For LiAgSi2B2 (P-3m1), the pressure is varied until the calculated change in volume per atom equals -2.066 % within 0.200 %. All runs use PBE in VASP. Calculations are available only at the following settings: 1.5, 3, 4.5 and 6 GPa.

An initial run is made at 3 GPa and gives -3.769 %. The value is too low, and one run alone does not indicate the direction of change. A second run at 6 GPa gives -6.930 %. A linear estimate from the last two runs places the target near 1.4 GPa. The run is therefore made at 1.5 GPa, the closest available setting, and gives -1.984 %. This satisfies the tolerance, and the search is concluded.